### Picking a crystal by formation energy from among crystals of space group Amm2

Which of these 11 crystals of space group Amm2 has a formation energy of -0.480 eV/atom? We accept anything within 0.100 eV/atom and check candidates one by one with MACE-MPA-0 calculations in MACE 0.3.16.

Here is the mean atomic mass of each candidate, known before the search starts.

```json
[
  {"candidate": "Hf3SnO8", "mean atomic mass (u)": 65},
  {"candidate": "La2PdPtSi4", "mean atomic mass (u)": 86},
  {"candidate": "ScZrAg5Hg", "mean atomic mass (u)": 110},
  {"candidate": "KHf2AlO6", "mean atomic mass (u)": 52},
  {"candidate": "Ta2Co5Ir", "mean atomic mass (u)": 106},
  {"candidate": "ZrTeO5", "mean atomic mass (u)": 43},
  {"candidate": "Zr3HfO8", "mean atomic mass (u)": 48},
  {"candidate": "Ba2ScTaO6", "mean atomic mass (u)": 60},
  {"candidate": "Ca8Bi3PO2", "mean atomic mass (u)": 72},
  {"candidate": "MgCd2PbO4", "mean atomic mass (u)": 65},
  {"candidate": "CaZn3S4", "mean atomic mass (u)": 46}
]
```

Earlier results for crystals of space group Amm2 show that those with a higher mean atomic mass mostly have a higher formation energy, and we use this to guide the choice.

Starting with MgCd2PbO4, the formation energy is -1.456 eV/atom. With the value below the target, La2PdPtSi4 is tried next for its higher mean atomic mass of 86 u. The result is -0.791 eV/atom. This is below the target. The next crystal is Ta2Co5Ir, whose mean atomic mass of 106 u is higher. It gives -0.296 eV/atom. Here is where the search stops. The rule that guided us, together with everything computed so far, puts the mean atomic mass we need somewhere between 86 u and 106 u, and none of the remaining candidates lies in that range. The nearest result came from Ta2Co5Ir, with -0.296 eV/atom, compared with the target of -0.480 eV/atom.